Using PBEsol in CP2K 2026.2, we look for the pressure that gives K2GaBO4 (F-43m) a minimum direct gap of 3.62 eV, within 0.02 eV. We are restricted to the settings 0, 2.5, 5 and 7.5 GPa, since these are the only ones for which calculations can be run.

The search starts at 0 GPa, where the calculation gives 3.26 eV. Because the opening run used a setting at the end of the range and fell short, every remaining candidate lies on a single side of it. We take 5 GPa next and obtain 3.51 eV. By a linear estimate from the two latest runs the target lies at about 7.2 GPa, so the next run is made at 7.5 GPa, the nearest setting available. It gives 3.62 eV. The result meets the target of 3.62 eV within the tolerance, which ends the search after three runs.